This search looks for the pressure that gives MgZnSeS (P3m1) a volume per atom of 22.69 Å³, within 0.09 Å³. All runs use MS2 in GPAW. The available settings are 0, 1.5, 3 and 6 GPa. No others can be run.

The first run is at 3 GPa. It gives 21.75 Å³.

The result is too low. From physics, pressure lowers the volume per atom. That points to 0 GPa as the next setting. 0 GPa gives 22.75 Å³.

The target was 22.69 Å³. This result is within the tolerance. No further runs are needed.